Which pressure gives TaSiSnC (P3m1) the wanted density of states near the Fermi level

At which pressure does the density of states near the Fermi level of TaSiSnC (P3m1) come to 0.629 states/eV per atom, within 0.004 states/eV per atom? This was answered with WC calculations in SIESTA 5.4.2. Runs were possible only at 0, 5, 10, 15 and 20 GPa.

Run 1 was made at 0 GPa and gave 0.714 states/eV per atom.

The search opened at an extreme setting. The value there exceeded the target, so the next run moved inward to 5 GPa, which yielded 0.691 states/eV per atom.

The last two results, joined by a straight line, pointed to about 18.5 GPa. The nearest setting was 20 GPa, which gave 0.632 states/eV per atom.

As this lay within the tolerance, the search stopped here, having used three runs.